The task is to find the pressure at which Si4Ge4Sn3C3 (R3m) has a lattice parameter a of 3.21 Å. A deviation of 0.01 Å is allowed. Each run uses r2SCAN+rVV10 in the unnamed plane-wave code. Only a fixed set of settings is available. These are 0, 2, 4 and 6 GPa.

The first setting tried is 0 GPa. It yields 3.29 Å.

The result so far is too high. We know that pressure usually shortens the lattice parameters. So the next run uses 2 GPa. It gives 3.26 Å.

By a straight line through the last two points, the target lies at about 5.3 GPa. We run at 6 GPa, the nearest setting. This gives 3.21 Å.

The value lies within the tolerance. We stop after three runs.